**Matching of a target elastic constant C13 within a set of crystals that contain calcium**

An elastic constant C13 of 18.2 GPa, within 2.0 GPa, is sought among 12 crystals that contain calcium. For this purpose, the candidates are calculated individually with VASP at the PBE level. Earlier calculations provide the mean nearest-neighbour distance of every candidate, as summarised in the table below.

```
candidate           mean nearest-neighbour distance (Å)
NaCaLaI6 (P312)                                   3.189
CaTiSO2 (P4/mmm)                                  2.213
K2Ca2BiAs (P4mm)                                  3.203
CaMgTeSe (R3m)                                    2.914
CaPbS2 (P4/mmm)                                   2.936
CaBe2CS (P3m1)                                    2.032
CaGa2P2 (P6_3/mmc)                                2.544
CaPdBr6 (R-3)                                     2.572
CaZrS3 (R32)                                      2.619
CaPbTe2 (P4/mmm)                                  3.244
Sr2CaO3 (P-3m1)                                   2.529
Sr3CaPtO6 (R-3c)                                  2.232
```

In earlier results for crystals that contain calcium, the mean nearest-neighbour distance and the elastic constant C13 mostly change in opposite directions. This relation, limited to crystals that contain calcium, served as a guide in the search.

For CaBe2CS, the first candidate, the elastic constant C13 is calculated to be 40.1 GPa. This result is too high, so a crystal with a larger mean nearest-neighbour distance is taken next: CaPdBr6, with a mean nearest-neighbour distance of 2.572 Å. It gives 18.3 GPa. This crystal is thus the one sought, and no further candidates were calculated. In total, two runs were made.